Finding the biaxial strain in the (010) plane that gives Hf3Ti2MoN6 (Pm) a chosen mean nearest-neighbour distance

We want the mean nearest-neighbour distance of Hf3Ti2MoN6 (Pm) to equal 2.1587 Å, within 0.0020 Å. The setting we vary is the biaxial strain in the (010) plane. Each run is a MACE-MPA-0 calculation in MACE 0.3.16. Keep in mind that only a few settings are available. They are -2.4, -1.6, -0.8 and 0 %.

We begin at -1.6 %. The first run gives 2.1470 Å. The current value is too low. Here the physics helps, since stretching a crystal usually moves its atoms apart. The next setting is therefore 0 %. It gives 2.1640 Å. A straight line through the two latest points crosses the target at roughly -0.50 %. So we go to -0.8 %, the nearest setting. This gives 2.1578 Å. The result is close enough to the target of 2.1587 Å. We can stop the search now.

Here are all the runs from this text, one per row, in the order they were made.

\begin{tabular}{lr}
\hline
strain (\%) & mean nearest-neighbour distance (Å) \\
\hline
-1.6 & 2.1470 \\
0 & 2.1640 \\
-0.8 & 2.1578 \\
\hline
\end{tabular}